The aim is to find the biaxial strain in the (001) plane at which the in-plane stress of CuPd (CsCl type) reaches 2.07 GPa, within 0.20 GPa. This is determined from PBEsol calculations in VASP. The available settings are limited to -2, -1, +1 and +2 %.

The initial run is at −1 %. It gives −0.84 GPa.

So far the result is too low. It is known that more stretching needs more tensile stress. This points to +1 % as the next setting, and it gives 1.02 GPa.

A linear estimate based on the last two runs gives roughly +2.1 %. The next run uses +2 %, nearest to that, and yields 1.97 GPa.

The value falls inside the tolerance, which ends the search.